For SiO2 (C2), the aim is a minimum direct gap of 7.583 eV, within 0.006 eV. The biaxial strain in the (001) plane is varied, and each setting is calculated with HSE06@PBE in GPAW. The geometries used here come from an earlier relaxation with PBEsol. No settings other than -2, -1, 0, +1 and +2 % can be run.

The search begins at 0 %, which yields 7.559 eV. This value is too low. One run does not show which way to move, so a second run is made at +1 %. It gives 7.527 eV. A straight line through the last two runs reaches the target at about −0.8 %. The nearest available setting is −1 %, which gives 7.582 eV. This result is within the tolerance. No further run is needed.